Among 11 point defects in crystals that contain oxygen, a crystal with a change in volume per atom of 1.17 % within 0.10 % is sought. The change in volume per atom is obtained for one candidate after another from r2SCAN calculations in VASP.

The table below lists the distance to the site's neighbours of each candidate, as known from earlier calculations.

```
candidate,crystal structure,defect,mean distance to neighbours (Å)
Mg2TiGeO6,R3,"Si-doped, cell of 40 atoms",1.8208
BaSrTi2O6,Amm2,"Ta-doped, cell of 30 atoms",1.9886
CuO,P4_2/mmc,6.25% N,1.8991
YVO4,I4_1/amd,"Nb-doped, cell of 36 atoms",1.8345
NaNO3,R-3c,16.7% F,2.1218
ZnSiO3,R3m,"In-doped, cell of 35 atoms",2.1731
La2YAlO6,R-3,"Ca-doped, cell of 40 atoms",2.2655
Hf2WMoO10,Cm,"Nb-doped, cell of 28 atoms",2.0094
La2Ti2O7,Fd-3m,"Sn-doped, cell of 44 atoms",2.0753
TiRuO4,P-42_1m,6.25% N,2.0606
Zr4O,Pm-3m,"S-doped, cell of 35 atoms",2.4705
```

The selection relies on a trend seen in earlier results for point defects in crystals that contain oxygen: those with a larger distance to the site's neighbours mostly have a larger change in volume per atom.

1. Starting with Nb-doped Hf2WMoO10, the calculation yields a change in volume per atom of −0.36 %.
2. With the result too low, a candidate with a larger distance to the site's neighbours is selected, namely In-doped ZnSiO3 at 2.1731 Å. It yields 2.77 %.
3. From a straight line through the previous two results, the target should lie at a distance to the site's neighbours of about 2.0894 Å. The nearest remaining crystal, Sn-doped La2Ti2O7 at 2.0753 Å, gives 1.10 %.

This is the crystal that was sought, and the search ends.